The question here is which of 12 crystals that contain aluminium has an elastic constant C13 of 57 GPa, within 5 GPa. The elastic constant C13 was calculated with PBEsol in VASP, for one candidate at a time.

Below, the candidates are listed together with their volume per atom from earlier calculations.

```
candidate	structure	volume per atom (Å³)
TiAlIr	I4mm	14.684
Al2O3	R-3	9.000
AlWN2	P3m1	11.032
AlNi	P4/mmm	11.721
AlGa2P2N	P3m1	17.218
ZnAl2Te4	I-4	29.959
AlIn3Sb2P2	R3m	28.469
AlGaSbAs	R3m	25.720
AlGa3O6	R3	9.430
Al2CO	R3m	11.389
LaAl3Ag2	P6/mmm	19.372
AlPSe4	I-4	25.437
```

Earlier results for crystals that contain aluminium show that those with a larger volume per atom mostly have a lower elastic constant C13. We use this to guide the choice of candidates. The search begins with AlGaSbAs. Its elastic constant C13 is 31 GPa. Since the result is too low, we moved to a smaller volume per atom and calculated LaAl3Ag2 (19.372 Å³), obtaining 58 GPa. This crystal is the one we were looking for, and the search ends here.